We want to find the strain along [110] under uniaxial stress at which the density of BAs (zinc blende) comes to 5.284 g/cm³, to within 0.004 g/cm³, using r2SCAN calculations in VASP 6.6.1. We can run the calculation at -2.25, -1.5, -0.75 and 0 %, but not at settings between these values.

Our first calculation was done at 0 %. It gives 5.192 g/cm³. Our current value was too low. Physics helps here: stretching a crystal usually lowers its density. That fixes the side of the next setting, -0.75 %, and the run there gave 5.222 g/cm³.

From a linear estimate through the last two points, the target lies near -2.30 %. We ran the closest available setting, -2.25 %, and obtained 5.282 g/cm³. This lies close enough to the target value of 5.284 g/cm³, so no further runs are needed.